Selecting from films that contain tin by ionisation energy

The aim is to find, among 15 films that contain tin, one with an ionisation energy of 7.268 eV (tolerance 0.100 eV). Candidates are calculated one by one using PBEsol in Quantum ESPRESSO 7.5.

Previous calculations supply the mean nearest-neighbour distance of each candidate, shown in the table that follows.

| candidate | crystal structure | film | mean nearest-neighbour distance (Å) |
|---|---|---|---|
| La2CdSnO6(001) | P2_1/c | 12.0 Å | 2.132 |
| Sn4PbSe5(110) | I4/mmm | 12.0 Å | 2.802 |
| MgSnO2(010) | P2_1/m | 7.0 Å | 2.023 |
| SnGeSiC(11-20) | P3m1 | 3.7 Å | 1.992 |
| KSnAs(10-10) | P6_3mc | 3.6 Å | 2.784 |
| ZnSnSb2(110) | I-42d | 8.9 Å | 2.668 |
| MgSnO3(11-20) | R-3 | 10.6 Å | 2.015 |
| MgSnN2(11-20) | R3m | 5.1 Å | 1.999 |
| SnPb4TeSe4(11-20) | R3m | 4.3 Å | 2.808 |
| CdSnO3(11-20) | R-3 | 11.0 Å | 2.072 |
| SnSiO4(010) | Cmmm | 12.9 Å | 1.848 |
| MgSnCS(11-20) | R3m | 5.7 Å | 2.077 |
| TiSnO4(100) | Pmn2_1 | 6.2 Å | 1.875 |
| CaSnO3(0001) | R-3 | 20.3 Å | 2.103 |
| Cu2SnS3(010) | Cc | 17.1 Å | 2.280 |

Earlier work on films that contain tin suggests that their mean nearest-neighbour distances and ionisation energies mostly move in opposite directions, a larger mean nearest-neighbour distance going with a lower ionisation energy. That guided the selection here.

Starting with MgSnN2(11-20), the calculated ionisation energy is 4.958 eV. Too low. Moving to a smaller mean nearest-neighbour distance, the search takes SnSiO4(010), at 1.848 Å, which returns 7.310 eV. This crystal is therefore the one sought, and the search ends here.